## Searching films that contain platinum for a wanted density of states near the Fermi level

Using CP2K with optB88-vdW, candidates from 8 films that contain platinum are calculated one by one until the density of states near the Fermi level matches 0.99 states/eV per atom within 0.02 states/eV per atom. Before starting, look at the mean nearest-neighbour distance of the candidates, which earlier calculations provide:

| candidate | crystal structure | film | mean nearest-neighbour distance (Å) |
|---|---|---|---|
| Ni5Pd5Pt2Si5Ge3(100) | – | 8 Å, Pt at the surface | 2.3541 |
| NiPt2IrSi4(100) | – | 7 Å, Ni at the surface | 2.3362 |
| PtW(101) | P4/mmm | 11.4 Å | 2.7123 |
| Ni3PtSi4(001) | – | 11 Å, Pt at the surface | 2.3002 |
| Pt2IrRuSi4(100) | – | 7 Å, Ru at the surface | 2.3708 |
| PtIrSi2(100) | – | 7 Å, Ir at the surface | 2.3711 |
| Pd2Pt(110) | – | 8 Å, Pt at the surface | 2.7131 |
| Al2CuAgPt(001) | – | 9 Å, Pt at the surface | 2.5116 |

The choice is guided by earlier results for films that contain platinum, where a higher density of states near the Fermi level is mostly found together with a larger mean nearest-neighbour distance.

First, Al2CuAgPt(001) is calculated, giving 0.43 states/eV per atom. Too low. A larger mean nearest-neighbour distance is needed, so PtW(101) (2.7123 Å) is next, giving 0.98 states/eV per atom. That is within the tolerance, so this crystal is the answer, found after two runs.